For YTaO4 (P2/c), the strain along [010] under uniaxial stress is varied until the band gap reaches 4.004 eV, within 0.004 eV. Each value comes from PBE in VASP. The calculations can be run at -2, -1, 0, +1 and +2 % and at no other settings.

A first run at +1 % yields 4.060 eV. Too high, but one run alone gives no direction. A second run at -1 % gives 4.016 eV.

A straight line through the two latest runs hits the target near -1.5 %, so the next run is at -2 %. It gives 4.006 eV. With this result inside the tolerance, the search is complete.